Which strain along [001] under uniaxial stress brings the mean nearest-neighbour distance of CuAg (P4/mmm) to 2.6763 Å, within 0.0020 Å? Calculations with MS2, carried out in VASP, settle this. The settings open to calculation are -3, -1.5, 0, +1.5 and +3 %.

Starting at -3 %, we obtain 2.6673 Å. The value so far is too low. It is known that stretching a crystal usually moves its atoms apart. The next setting is therefore 0 %, on the side this points to. It gives 2.6877 Å.

By a linear estimate, the target lies at about -1.7 %. The closest setting we can use is -1.5 %, which gives 2.6761 Å. The result falls within the tolerance around the target. The search is complete after three runs.